**Finding the share of Nb replaced by Zr that gives Nb3Sn (Pm-3n) a desired distance to the site's neighbours**

The question addressed here is at which share of Nb replaced by Zr the distance to the site's neighbours of Nb3Sn (Pm-3n) reaches 3.0550 Å, within 0.0020 Å, and it is answered by PBEsol calculations in VASP 6.6.1. Calculations are available only at 0, 4.17, 8.33 and 16.67 %, so the answer can be given only in terms of these settings.

The first setting tried is 16.67 %, which gives 3.0983 Å. The opening run used a setting at the limit of the range, and its value turned out to be too high. This left only one side of the range open, so the search moved on to 8.33 %, where the value was 3.0947 Å. Since the step moved towards the target but did not reach it, the next run goes further in the same direction, to 4.17 %, and returns 3.0926 Å. The change went the right way without going far enough, so a run further along, at 0 %, follows. It gives 3.0537 Å. No further calculation is required, as this result already lies within the tolerance.